We have 8 crystals of space group Pm and want the one whose transverse speed of sound is 1.691 km/s, within 0.030 km/s. Each candidate gets its own Stillinger-Weber calculation in LAMMPS 22 Jul 2025, one after another. For every candidate the mean atomic mass is already known, and here it is:

| candidate | mean atomic mass (u) |
|---|---|
| ZnCd3Te2S2 | 90 |
| Hg4TeSe2S | 140 |
| ZnCd3TeSe2S | 90 |
| Cd3HgTe3S | 119 |
| ZnCd2HgSe3S | 95 |
| Zn4TeSe2S | 72 |
| Cd4TeSe2S | 96 |
| ZnCd2HgTe4 | 125 |

Among earlier results for crystals of space group Pm, those with a higher mean atomic mass mostly have a lower transverse speed of sound, so that is what guides the choice here.

We start with Cd4TeSe2S, and its transverse speed of sound comes out as 2.280 km/s. The value lies above the target. A crystal with a higher mean atomic mass should help, so ZnCd2HgTe4 (125 u) is next, giving 1.709 km/s. So this is the crystal we were looking for.